The aim here is to find the pressure at which ZrTiW3C5 (R3m) has a density of 11.60 g/cm³, within 0.02 g/cm³. The density was calculated with SevenNet-l3i5 in SevenNet. Runs could be performed only at 0, 3, 6 and 12 GPa.

We started at 0 GPa, which gives 11.36 g/cm³. Our value is too low. We know that pressure raises the density, so the next setting to try is 3 GPa, and it yields 11.48 g/cm³.

The linear estimate based on the last two runs is about 6.0 GPa. At 6 GPa, the nearest setting available, the result is 11.60 g/cm³. That result lies within the tolerance, so the search stops after three runs.